The target is a density of states near the Fermi level of 0.850 states/eV per atom, within 0.020 states/eV per atom, among 9 crystals of space group Cmmm. Each candidate is calculated in turn with PBEsol, using VASP 6.6.1.

Below, the candidates appear with their mean atomic mass, which is known in advance.

| candidate | mean atomic mass (u) |
|---|---|
| TaMn | 117.9 |
| BaMn3O4 | 45.8 |
| TaNb3Ru4 | 108.0 |
| CoNiPt2 | 126.9 |
| Mn2Ni2N | 48.3 |
| ZrSnTe4 | 120.1 |
| Al4CoCuPt2 | 77.6 |
| MnCo2Pt5 | 143.5 |
| HfVO4 | 48.9 |

Earlier results for crystals of space group Cmmm show that those with a higher mean atomic mass mostly have a higher density of states near the Fermi level. This guides the choice among the candidates.

1. The search opens with TaMn, whose density of states near the Fermi level comes out as 1.003 states/eV per atom.
2. With the result too high, TaNb3Ru4 is chosen for its lower mean atomic mass of 108.0 u. It returns 0.853 states/eV per atom.

The search ends here, since this crystal meets the target of 0.850 states/eV per atom.